Which of 9 films that contain niobium has a surface energy of 1.314 J/m², within 0.080 J/m²? We calculate the surface energy for one candidate at a time, with LDA in Quantum ESPRESSO 7.5. Earlier work gives us the mean nearest-neighbour distance for all candidates. The table collects them.

| candidate | crystal structure | film | mean nearest-neighbour distance (Å) |
|---|---|---|---|
| TaNbC2(11-20) | R-3m | 9.4 Å | 2.142 |
| NbSiC2(10-10) | P6_3mc | 13.8 Å | 1.908 |
| NbN(10-10) | NiAs type | 7.6 Å | 2.125 |
| NbP(110) | I4_1md | 4.7 Å | 2.469 |
| NbBO4(110) | I4_1/amd | 4.4 Å | 1.566 |
| LiNbO3(11-20) | R3c | 10.1 Å | 1.868 |
| Ta2NbN3(010) | Ima2 | 4.5 Å | 1.991 |
| Nb2W3Mo2(001) | C2/m | 14.0 Å | 2.637 |
| Ti3NbN4(11-20) | R-3m | 4.5 Å | 2.036 |

For films that contain niobium, earlier results link the two properties: when the mean nearest-neighbour distance is larger, the surface energy is mostly higher. We choose candidates with this in mind. We start with NbP(110). The result is 2.439 J/m². The result lies above the target. The next candidate needs a smaller mean nearest-neighbour distance. We take NbN(10-10) (2.125 Å) and get 2.715 J/m². Against expectation, NbN(10-10) takes us further from the target. Other factors besides the mean nearest-neighbour distance matter. We keep searching. We need a lower value, so we move to a smaller mean nearest-neighbour distance. LiNbO3(11-20) has 1.868 Å and gives 1.362 J/m². This crystal fits the target of 1.314 J/m². We end the search here.